Target for this search: a minimum direct gap of 1.024 eV for AlSb (wurtzite), within 0.010 eV, set by choosing the strain along [0001] under uniaxial stress. The runs are done with revPBE+D3(BJ) in CP2K 2026.2. The available settings are -2.25, -1.5, -0.75 and 0 %, and runs at settings in between are not possible.

The first run, at -2.25 %, gives 0.936 eV. Too low at the extreme setting means the remaining settings are all on one side. The next run uses -0.75 % and returns 1.080 eV. A straight line through the last two runs reaches the target at about -1.33 %. The nearest available setting is -1.5 %, which gives 1.018 eV. This lies within the tolerance, so the search ends here.